Which share of Zn replaced by Be puts the density of ZnSe (zinc blende) at 5.084 g/cm³, within 0.060 g/cm³? Calculations with LDA in VASP 6.6.1 settle it. Runs are only available at 0, 25, 50, 75 and 100 %.

Starting at 75 %: 4.767 g/cm³.

That falls short, and the direction isn't clear from one run. At 25 % I get 5.323 g/cm³.

A straight line through the last two runs reaches the target at about 46 %. The nearest available setting is 50 %, which gives 5.071 g/cm³.

5.071 g/cm³ at 50 % is close enough to 5.084 g/cm³. That took three runs.